Using PET-OMat-S in UPET, candidates from 9 crystals that contain indium are calculated one after another until one has a maximum zone-centre phonon frequency without LO shift of 311.7 cm⁻¹, within 20.0 cm⁻¹. Known volume per atom of the candidates, from earlier calculations, is listed below.

```
candidate    structure  volume per atom (Å³)
InNi2Sn        Heusler                  15.8
YSc2InN4          Cmmm                  12.7
VIn3O6              R3                  12.6
ScTaInC          P-6m2                  16.9
Al2Ga2InN5         R3m                  12.1
GaIn4Sb2P3        Imm2                  29.0
Al5InSb4As2         Cm                  28.8
Li2InPb       P6_3/mmc                  25.6
InBAsP             R3m                  19.9
```

Earlier results show a pattern for crystals that contain indium. Those with a larger volume per atom mostly have a lower maximum zone-centre phonon frequency without LO shift, which guides the next pick. Calculated first, ScTaInC has a maximum zone-centre phonon frequency without LO shift of 593.0 cm⁻¹. Above the target. A larger volume per atom is tried with Li2InPb (25.6 Å³), which gives 320.4 cm⁻¹. That matches the target of 311.7 cm⁻¹, so this is the crystal sought. The search ends after two runs.